**Finding the wanted density among crystals of two elements**

We search 11 crystals of two elements for a density of 6.5 g/cm³, with a tolerance of 0.4 g/cm³. Candidates are calculated one by one using PBEsol in Quantum ESPRESSO. The mean atomic mass needs no new calculation. Its values for all candidates are:

```json
[
  {"candidate": "YRh", "structure": "CsCl type", "mean atomic mass (u)": 95.9},
  {"candidate": "CdTe", "structure": "P6_422", "mean atomic mass (u)": 120.0},
  {"candidate": "PtRu", "structure": "WC type", "mean atomic mass (u)": 148.1},
  {"candidate": "CrW", "structure": "CsCl type", "mean atomic mass (u)": 117.9},
  {"candidate": "La3Zn", "structure": "Cu3Au type", "mean atomic mass (u)": 120.5},
  {"candidate": "SbO2", "structure": "Pna2_1", "mean atomic mass (u)": 51.3},
  {"candidate": "GaBr3", "structure": "R-3c", "mean atomic mass (u)": 77.4},
  {"candidate": "Si3N4", "structure": "P31c", "mean atomic mass (u)": 20.0},
  {"candidate": "Ti2W5", "structure": "Fmmm", "mean atomic mass (u)": 145.0},
  {"candidate": "HgH2", "structure": "rutile", "mean atomic mass (u)": 67.5},
  {"candidate": "SiSn3", "structure": "P3m1", "mean atomic mass (u)": 96.1}
]
```

Within crystals of two elements, earlier results show that the density is mostly higher when the mean atomic mass is higher. Candidates are chosen with this in mind. For La3Zn, the first candidate, the calculation gives 7.0 g/cm³. Since the value is above the target, the next choice is CdTe, whose mean atomic mass is lower at 120.0 u. The result is 6.5 g/cm³. The search ends with this crystal, which meets the target after two runs.